Target: a volume per atom of 9.77 Å³ for SrAl2PbO6 (P4/mmm), within 0.05 Å³. Calculations with PET-OMAD-S in UPET search over pressure. Runs can be made at 0, 4, 8, 12 and 16 GPa and at no other settings.

The first run, at 12 GPa, gives 9.98 Å³.

It is known that pressure lowers the volume per atom. With the current value too high, the next setting is 16 GPa, giving 9.79 Å³. The result lies within tolerance, and the search is complete after two runs.